# Finding the right strain along [11-20] under uniaxial stress for a target band gap of YHSe (P-6m2)

The question here: at what strain along [11-20] under uniaxial stress does the band gap of YHSe (P-6m2) reach 1.97 eV, within 0.01 eV? We answer it with r2SCAN+rVV10 calculations in VASP. Only the settings -2.4, -1.2, 0, +1.2 and +2.4 % can actually be computed here.

The first run, at 0 %, gives 2.04 eV.

Too high so far. A second run at +1.2 %, to learn the direction, gives 1.97 eV. This lands close enough to 1.97 eV, and we stop.